For 9 crystals of space group P-43m, a maximum zone-centre phonon frequency without LO shift of 301 cm⁻¹ is sought, within 7 cm⁻¹. One candidate at a time is calculated, using PBE in VASP 6.6.1. The bulk modulus of each candidate is known from earlier calculations. The values are listed below.

```
candidate  bulk modulus (GPa)
Na3CuI4                    14
Na3CuBr4                   18
Na3CuCl4                   22
Y2Mg3As4                   48
NbAu3Se4                   31
Ga4AsP3                    72
ZnCd3Se4                   48
LiAg3Cl4                   28
GaIn3N4                   131
```

It has been found for crystals of space group P-43m that, where the bulk modulus is higher, the maximum zone-centre phonon frequency without LO shift is mostly higher as well. This guides the search.

1. The first choice is Na3CuI4, with a result of 152 cm⁻¹.
2. Too low a value is found. Next comes Y2Mg3As4, whose bulk modulus is higher, at 48 GPa. The result is 302 cm⁻¹.

This is the crystal that was looked for, and the search ends.